**Finding the pressure that gives CdPbTe2 (P3m1) the wanted change in volume per atom**

Goal: the pressure that brings the change in volume per atom of CdPbTe2 (P3m1) to -2.745 %, within 0.200 %. Each run is a calculation with PET-OMAD-S+D3(BJ) in UPET 0.3.1. The setup allows runs at 0.5, 1, 1.5 and 2 GPa, with no settings in between or beyond these.

The run at 2 GPa comes out at -5.921 %.

The value from the first run, taken at an end of the range, was too low. The settings left to try all lie on the same side of it. Of these, 1 GPa is next, with a result of -2.718 %. The target of -2.745 % is now met within the tolerance, so the search ends after two runs.